**Finding the biaxial strain in the (110) plane that gives La3Al2FeO9 (P4/mmm) a chosen mean nearest-neighbour distance**

I tried to determine the biaxial strain in the (110) plane at which La3Al2FeO9 (P4/mmm) reaches a mean nearest-neighbour distance of 2.066 Å, allowing a deviation of 0.001 Å. All runs were done with SevenNet-0 in SevenNet. Only -1, 0, +1 and +2 % could be used as settings in my runs.

I began with a run at -1 %, which gave 2.056 Å. The value so far was too low. Since stretching a crystal usually moves its atoms apart, I moved to 0 %, which gave 2.065 Å. I reached the target at 0 % with a value of 2.065 Å, after two runs.